Tuning the density of Zr4Hf2C3N3 (C2/m) by varying the biaxial strain in the (100) plane

For Zr4Hf2C3N3 (C2/m), the biaxial strain in the (100) plane was varied to bring the density to 9.19 g/cm³, within 0.03 g/cm³. Each run was a PBE calculation in VASP. Calculations could be done only for the settings -2.4, -1.2, 0, +1.2 and +2.4 %, and no values between or beyond these were available.

A first run was made at 0 %. It gave 8.89 g/cm³.

At this point the value was too low. From physics, stretching a crystal usually lowers its density. Following this, −1.2 % was run next and gave 9.05 g/cm³.

A linear estimate from the last two runs put the target at about −2.2 %. The closest setting available was −2.4 %, and the run there gave 9.20 g/cm³.

As this was close enough to 9.19 g/cm³, the search was finished.